**Tuning the heat capacity at 300 K of MgB2 (P6/mmm) by share of Mg replaced by Ti**

The question is which share of Mg replaced by Ti gives MgB2 (P6/mmm) a heat capacity at 300 K of 15.13 J/(K·mol of atoms), within 0.06 J/(K·mol of atoms). Runs at several settings with PET-OMAD-S in UPET 0.3.1 answer it. For reference, the available settings are 0, 25, 50, 75 and 100 %, and no others.

A first run is made at 0 %. The result is 16.00 J/(K·mol of atoms). A value above the target at the outermost setting leaves settings on one side only. The next, 50 %, yields 15.53 J/(K·mol of atoms). A straight line through the last two runs reaches the target at about 93 %. The nearest available setting is 100 %, which gives 14.81 J/(K·mol of atoms). A linear estimate based on the two most recent runs points to about 78 %. Running at the nearest setting, 75 %, gives 15.09 J/(K·mol of atoms). The value is now close enough to 15.13 J/(K·mol of atoms), and the search ends after four runs.